## Screening crystals of three elements by band gap

Among 13 crystals of three elements, I looked for one with a band gap of 1.6 eV, within 0.2 eV, calculating the band gap with HSEsol in the unnamed code for one candidate at a time. For the structures themselves, I relied on an earlier relaxation with r2SCAN. The mean atomic mass is already known for every candidate and is listed below:

| candidate | structure | mean atomic mass (u) |
|---|---|---|
| CdHg2S3 | Cmc2_1 | 101.63 |
| ZrNb3N4 | I4/mmm | 53.25 |
| AlInO3 | I4/mcm | 37.96 |
| Ta3VO10 | Amm2 | 53.84 |
| YGaO3 | R-3c | 41.33 |
| HfSi2O6 | C222 | 36.74 |
| GaRu3Ge2 | P-6m2 | 86.37 |
| Y3Sc4N7 | R3m | 38.90 |
| AlIn2N3 | C2/m | 49.77 |
| In2NiO4 | spinel | 50.33 |
| Pb3Se2S | Immm | 135.27 |
| MgZnO2 | P3m1 | 30.42 |
| In3Sb2P | P3m1 | 103.16 |

To choose the next candidate, I relied on earlier results for crystals of three elements: those with a higher mean atomic mass mostly show a smaller band gap.

For ZrNb3N4, the first candidate, the result was 0.0 eV. As the value was too low, I moved to MgZnO2, whose mean atomic mass of 30.42 u is lower. It gave 3.4 eV. On a straight line through the two latest results, the target corresponds to a mean atomic mass of about 42.51 u. Among the remaining crystals, YGaO3 is closest at 41.33 u. It gave 5.8 eV. Against the rule of thumb, YGaO3 took the value away from the target, which shows that the mean atomic mass is not all that counts. The search continued from there. As the value was too high, I moved to In2NiO4, whose mean atomic mass of 50.33 u is higher. It gave 0.0 eV. The last two results, taken on a straight line, point to a mean atomic mass of about 47.85 u. With 49.77 u, AlIn2N3 comes nearest of the remaining candidates, and its result was 1.7 eV. That result identifies the crystal I was looking for, and no further candidates were examined.